# How the pressure can bring NaLi3H8N4 (C2) to a wanted volume per atom

The aim of this part is to find the pressure at which the volume per atom of NaLi3H8N4 (C2) reaches 8.2 Å³, to within 0.1 Å³, using PBEsol calculations in the unnamed plane-wave code. Only the settings 0, 1.5, 3 and 4.5 GPa were available for the runs.

At 0 GPa, the first calculation gives 8.8 Å³. It is known that pressure lowers the volume per atom. As the current value was too high, this pointed towards 1.5 GPa, and that run returned 8.2 Å³. This meets the target of 8.2 Å³ within the tolerance, which brought the search to an end.